### Uniaxial stress of SnSe (Pnma) as a function of strain along [100] under uniaxial stress

At which strain along [100] under uniaxial stress does the uniaxial stress of SnSe (Pnma) reach 0.388 GPa, within 0.070 GPa? Calculations with rVV10 in the unnamed plane-wave code answer this. Runs are possible only at -1.6, -0.8, +0.8 and +1.6 %.

First run: at -1.6 %, the value is -0.750 GPa.
The current value is too low. The next setting follows from physics, because more stretching needs more tensile stress. We choose +0.8 %. It yields 0.339 GPa.
This is within the tolerance of the target, 0.388 GPa. The search ends here, after two runs.